Searching among crystals of three elements for a crystal with a target density

Target: a density of 5.056 g/cm³, within 0.300 g/cm³, among 11 crystals of three elements. Method: PBEsol in VASP, one candidate per run.

For every candidate, the mean atomic mass is known in advance:

| candidate | structure | mean atomic mass (u) |
|---|---|---|
| LaIr3Pb2 | P6/mmm | 188 |
| Cu6RhIr | P-6m2 | 85 |
| MgSiBi2 | P3m1 | 118 |
| Ti2HgSn | Pmmm | 104 |
| Al4NiRu | R-3m | 45 |
| AuPdSn8 | C222 | 125 |
| Na6CS | Pmmm | 23 |
| Ti2NiMo | Heusler | 63 |
| HfTi3O8 | P2 | 38 |
| Mg6AgAu | P4/mmm | 56 |
| Al2CoAg | P3m1 | 55 |

Among crystals of three elements, a higher mean atomic mass has mostly gone together with a higher density in earlier results. The search uses this as a guide.

We start with LaIr3Pb2. Its density comes out as 15.012 g/cm³.

Since the value is too high, the next crystal should have a lower mean atomic mass. The choice is Mg6AgAu, at 56 u, and it yields 4.891 g/cm³.

The result matches the target of 5.056 g/cm³ within the tolerance, and this crystal is the one sought. The search ends after two runs.